At which share of Na replaced by Li does the maximum zone-centre vibration frequency of NaCNO (R3m) come to 2244.2 cm⁻¹, within 0.9 cm⁻¹? This was determined from PBE calculations in VASP 6.6.1. Only the settings 0, 33.3, 66.7 and 100 % are accessible in the present set of runs.

The first run, at 100 %, gives 2260.0 cm⁻¹.

66.7 % was tried next, because the first run, made at the end of the range of settings, gave a value that was too high and left candidates on one side only. It gave 2249.7 cm⁻¹.

From a straight line through the two most recent points, the target lies at roughly 49 %. At 33.3 %, the closest setting available, we obtain 2244.7 cm⁻¹.

The result agrees with the target of 2244.2 cm⁻¹ within the tolerance, so the search stopped here.